**Search over biaxial strain in the (001) plane for a wanted strain normal to the plane of KLaZr2O6 (I-42m)**

The biaxial strain in the (001) plane at which the strain normal to the plane of KLaZr2O6 (I-42m) reaches -1.43 %, within 0.20 %, was determined by calculations with SevenNet-l3i5 in SevenNet 0.13.0. Runs can only be carried out at the following settings: -2.4, -1.2, +1.2 and +2.4 %.

A value of -0.74 % was obtained from the first run, at +1.2 %.

Because the result so far was too high and a crystal that is stretched in a plane usually gets thinner across it, +2.4 % was chosen next. It gave -1.40 %. With this result the target of -1.43 % is reached within the tolerance, and the search was ended after two runs.